## Finding a crystal with a required Young's modulus among crystals of space group P6/mmm

Our question is which of 11 crystals of space group P6/mmm has a Young's modulus equal to 90.5 GPa, within a tolerance of 10.0 GPa. We answer it by calculating one candidate at a time, with MACE-MPA-0 in MACE.

For each candidate, the mean nearest-neighbour distance is known from earlier calculations and is shown below.

| candidate | mean nearest-neighbour distance (Å) |
|---|---|
| KNi2Hg9 | 2.868 |
| CoCu2Ag | 2.540 |
| In2Ni3Ag | 2.636 |
| CaZrNi6Si4 | 2.437 |
| HfCo3C2 | 2.115 |
| GaRu3Ge2 | 2.554 |
| GaIr3Ge2 | 2.572 |
| CoNiSn2 | 2.617 |
| ThAl2 | 2.794 |
| TlSb2 | 3.252 |
| ZrCo6Si6 | 2.373 |

To choose among the candidates, we can draw on earlier results for crystals of space group P6/mmm. In these, crystals with a larger mean nearest-neighbour distance mostly have a lower Young's modulus. We begin with TlSb2. Its Young's modulus comes out as 24.1 GPa. This is too low, so we next choose a crystal with a smaller mean nearest-neighbour distance: KNi2Hg9, whose mean nearest-neighbour distance is 2.868 Å. It gives 20.9 GPa. Contrary to the rule of thumb, KNi2Hg9 moves the result away from the target. We should keep in mind that other factors besides the mean nearest-neighbour distance play a part. We are below the target, so we look for a smaller mean nearest-neighbour distance. The choice falls on In2Ni3Ag, with 2.636 Å, which gives 91.2 GPa. With this result we have found the crystal we were looking for, and no further candidates need to be examined.